Which of 10 point defects in crystals that contain carbon has a change in volume per atom of 11.32 %, within 0.20 %? We calculated the change in volume per atom with HSE06 in VASP 6.6.1, one candidate at a time. Earlier calculations provide the distance to the site's neighbours for all candidates, as summarised below.

| candidate | crystal structure | defect | mean distance to neighbours (Å) |
|---|---|---|---|
| SiC2N4 | Pn-3m | Ge-doped, cell of 56 atoms | 1.611 |
| CuCSN | R3m | I-doped, cell of 32 atoms | 2.513 |
| Mg2C3 | Pnnm | 16.7% O | 1.992 |
| Mg2C | antifluorite | 6.25% Se | 2.396 |
| AgCSN | Pnnm | 25% Se | 1.811 |
| Al4CO4 | Cmc2_1 | 12.5% S | 2.189 |
| Al6C3N2 | R-3m | P-doped, cell of 44 atoms | 2.187 |
| C | diamond | Co-doped, cell of 54 atoms | 1.737 |
| Si2PbC3 | P3m1 | 5.56% B | 1.987 |
| SiC | P6_3mc | 16.7% Ge | 2.439 |

Earlier results establish a tendency within point defects in crystals that contain carbon: those with a larger distance to the site's neighbours mostly have a larger change in volume per atom. The candidates were chosen with this in mind.

The search started with Mg2C3 with 16.7% O, whose change in volume per atom comes out as 1.35 %. To raise the result, we selected a crystal with a larger distance to the site's neighbours: SiC with 16.7% Ge, at 2.439 Å. Its calculation yields 11.19 %. The result lies within the tolerance, and this crystal is therefore the one sought.